### Locating the pressure at which SnSe2 (CdI2 type) attains a target volume per atom

Calculations with PBE+D3(BJ), performed in GPAW, are used to determine the pressure at which the volume per atom of SnSe2 (CdI2 type) equals 23.3 Å³ to within 0.1 Å³. Within this study, a crystal can be evaluated at 0, 1, 2 and 4 GPa only.

A first calculation is made at 0 GPa and returns 25.5 Å³. So far the value is too high. It is known that pressure lowers the volume per atom. The search therefore moves to 2 GPa, and the result is 24.2 Å³. According to a linear estimate based on the last two runs, the target should be met at about 3.4 GPa. At 4 GPa, the nearest setting that can be used, the result is 23.3 Å³. The result lies within the tolerance, so the search is concluded.

All runs of this study are tabulated below in the order of their execution.

| pressure (GPa) | volume per atom (Å³) |
|---|---|
| 0 | 25.5 |
| 2 | 24.2 |
| 4 | 23.3 |